We search 11 crystals of space group I-42m that contain sulfur for an effective hole mass of 0.631 mₑ, within 0.050 mₑ. The calculations use HSE06 in VASP. One candidate is done at a time. Each candidate has a known band gap from earlier work. The values are these:

\begin{tabular}{lr}
\hline
candidate & band gap (eV) \\
\hline
InCd2CuS4 & 1.5 \\
LiMg2GaS4 & 4.4 \\
GaCd2AgS4 & 2.1 \\
Mg2ScCuS4 & 3.2 \\
Zn2GaAgS4 & 2.7 \\
GaAgHg2S4 & 1.2 \\
Cu2HgSiS4 & 1.7 \\
GaCd2AuS4 & 1.4 \\
Mg2GaAgS4 & 3.3 \\
Mg2AlAgS4 & 3.6 \\
MgZn2CdS4 & 3.2 \\
\hline
\end{tabular}

The choice rests on earlier results for crystals of space group I-42m that contain sulfur. In these, the band gap and the effective hole mass mostly rise together.

The search begins with GaAgHg2S4, whose effective hole mass is 0.410 mₑ.

Too low. Next comes a crystal with a larger band gap, Cu2HgSiS4 (1.7 eV). Result: 0.544 mₑ.

From the last two results, a straight line gives a band gap of about 2.0 eV. The candidate GaCd2AgS4, at 2.1 eV, is nearest. It gives 0.588 mₑ.

This is the crystal that was sought.